The strain along [001] under uniaxial stress is sought at which ZrTa2C3 (P2_1/m) has a uniaxial stress of −4.78 GPa within 0.50 GPa. Each run is an r2SCAN calculation in the unnamed code. The choice of setting is restricted to -1, -0.5, +0.5 and +1 %.

First run: +0.5 %, with 2.32 GPa. The current value is too high. It is known that more stretching needs more tensile stress, so the search moves to −0.5 % and obtains −2.34 GPa. The last two runs, joined by a straight line, reach the target at about −1.02 %. The run at −1 %, the nearest setting, yields −4.71 GPa. This meets the target within the tolerance, and no further runs are needed.